The task is to find the biaxial strain in the (0001) plane that brings the minimum direct gap of WGe3Pb3O12 (R3) to 3.73 eV, within 0.01 eV. Calculations with PBEsol in VASP answer it. At present the workflow accepts just the settings -2, -1, 0, +1 and +2 %.

Our first run uses +1 % and returns 3.71 eV. We are below the target, but one result cannot show the direction. A second run at -1 % gives 3.65 eV. A linear estimate from the last two runs puts the target near +1.7 %. We run the nearest available setting, +2 %, and get 3.74 eV. The value is close enough to 3.73 eV, so no further runs follow.